This search looks for the pressure that gives Al2Au2C3 (R3m) a density of 8.81 g/cm³, within 0.02 g/cm³. All runs use r2SCAN in VASP 6.6.1. Only a fixed set of settings is available for runs, namely 0, 1.5, 3 and 4.5 GPa.

At 0 GPa, the first calculation gives 8.58 g/cm³. The value so far is too low. Since pressure raises the density, the next setting to try is 1.5 GPa, and it gives 8.67 g/cm³. From a straight line through the last two points, the target should be at roughly 3.8 GPa. At 4.5 GPa, the nearest setting, we get 8.85 g/cm³. We now know the target is somewhere between 1.5 GPa and 4.5 GPa. A run at 3 GPa gives 8.76 g/cm³. Between the neighbouring settings 3 GPa and 4.5 GPa, the result passes 8.81 g/cm³, but neither run is close enough to count. The best we have is 4.5 GPa, with 8.85 g/cm³. If the result changed linearly between the two, the target would be reached at about 3.8 GPa.

All runs mentioned so far are listed below in the order they were carried out.

```
pressure (GPa),density (g/cm³)
0,8.58
1.5,8.67
4.5,8.85
3,8.76
```